**Search over pressure for a target volume per atom of RbBr (rock salt)**

Which pressure gives RbBr (rock salt) a volume per atom of 34.6 Å³ within 0.4 Å³? Calculations with PET-OMAD-S in UPET answer this. Only 0, 1.5, 3 and 4.5 GPa can be used as settings for the runs.

At 4.5 GPa, the first calculation yields 33.0 Å³.
The search moves to 3 GPa, because the value is too low and pressure lowers the volume per atom. The result there is 34.6 Å³.
That matches the target of 34.6 Å³ within the tolerance, and the search stops here.